### In search of the right biaxial strain in the (001) plane: the minimum direct gap of Ge2CO6 (C2)

Using PBEsol in Quantum ESPRESSO, I looked for the biaxial strain in the (001) plane at which the minimum direct gap of Ge2CO6 (C2) equals 3.74 eV to within 0.01 eV. Only the following settings could be computed: -1.6, -0.8, 0, +0.8 and +1.6 %.

My first run, at −0.8 %, gives 3.82 eV.

The value is above the target. With only one point I cannot yet tell the direction, so my second run is at −1.6 %, giving 3.86 eV.

The linear estimate from the last two runs is about +0.80 %. The nearest setting I can use is +0.8 %, which gives 3.74 eV.

That is close enough to the target of 3.74 eV, so the search ends after three runs.

Laid out in one place, and in the order in which they were made, the runs look like this.

```
strain (%)  minimum direct gap (eV)
−0.8                           3.82
−1.6                           3.86
0.8                            3.74
```